At which biaxial strain in the (0001) plane does MoP (WC type) have a density of states near the Fermi level of 0.48 states/eV per atom? Tolerance 0.01 states/eV per atom. Runs use PBE in GPAW. Settings are limited to -2, -1, 0, +1 and +2 %. Other values cannot be run.

Started at 0 %. Result: 0.42 states/eV per atom. Too low. Probe at +2 % to find the direction. It gives 0.48 states/eV per atom. The result is within the tolerance. The search is finished after two runs.